The biaxial strain in the (001) plane is sought at which CrCoNi2B4 (Pm) has a density of states near the Fermi level of 0.44 states/eV per atom (tolerance 0.01 states/eV per atom). Runs are done with PBEsol in CP2K 2026.2. The search is confined to -1.5, -0.75, 0, +0.75 and +1.5 %, since runs are possible at these settings only.

A first run at -1.5 % gives a value of 0.52 states/eV per atom. Setting 0 % was chosen next. The first run, at the end of the available range, had given a value above the target, which leaves only settings on one side. The run with 0 % gives 0.47 states/eV per atom.

Fitting a straight line to the last two results puts the target near +0.90 %. A run at +0.75 %, the nearest available setting, yields 0.44 states/eV per atom. This agrees with the target within tolerance, which ends the search.